Locating the biaxial strain in the (0001) plane at which La (P6_3/mmc) attains a target mean nearest-neighbour distance

We determine the biaxial strain in the (0001) plane at which the mean nearest-neighbour distance of La (P6_3/mmc) reaches 3.623 Å within 0.002 Å, using PBEsol calculations in VASP. Calculations are available only at the following settings: -2, -1, 0, +1 and +2 %.

At -1 %, the initial calculation yields 3.615 Å. The current value is too low. Since stretching a crystal usually moves its atoms apart, the next run uses +1 % and gives 3.628 Å. Taking the last two results as linear gives about +0.2 % for the target. The nearest available setting is 0 %, with 3.622 Å. This agrees with the target within the tolerance. The search ends after three runs.

The runs, in chronological order, are summarized in the following table.

| strain (%) | mean nearest-neighbour distance (Å) |
|---|---|
| -1 | 3.615 |
| 1 | 3.628 |
| 0 | 3.622 |